Search among 15 crystals that contain copper for a volume per atom of 14.6 Å³, within 0.2 Å³. Each candidate is calculated separately with PBE+U, using VASP.

The table below gives the known mean atomic mass of each candidate.

| candidate | mean atomic mass (u) |
|---|---|
| GdZn2In4Cu6 (Immm) | 87 |
| CrCu2OF4 (Cmcm) | 34 |
| Gd3CuSiS7 (P6_3) | 66 |
| CrCoCu2O4 (C2/m) | 38 |
| V2NiCuO7 (C2) | 31 |
| VCdCuF6 (P-31c) | 38 |
| LiCrCu2F7 (C2/c) | 29 |
| EuCu12Pt (Fm-3c) | 79 |
| Na2NiCuF6 (P4mm) | 28 |
| Ca2Mn2CuO5 (Cmmm) | 33 |
| LiMnCuF4 (Imma) | 29 |
| MnFe3Cu4O8 (R-3m) | 38 |
| Hf2MnCuF11 (C2/m) | 46 |
| RbFeCu2F6 (Fm-3m) | 38 |
| MnCu6O8 (Fm-3m) | 38 |

The choice is guided by earlier results for crystals that contain copper: in these, a higher mean atomic mass mostly comes with a larger volume per atom.

1. We start with MnFe3Cu4O8. The result is 11.9 Å³.
2. Too low, so a higher mean atomic mass is chosen: Gd3CuSiS7, at 66 u. Result: 20.8 Å³.
3. A line through the last two points meets the target at a mean atomic mass of about 46 u. Hf2MnCuF11, with 46 u, lies closest and yields 14.8 Å³.

This crystal meets the target 14.6 Å³ within the tolerance, so it is the one sought. The search ends after three runs.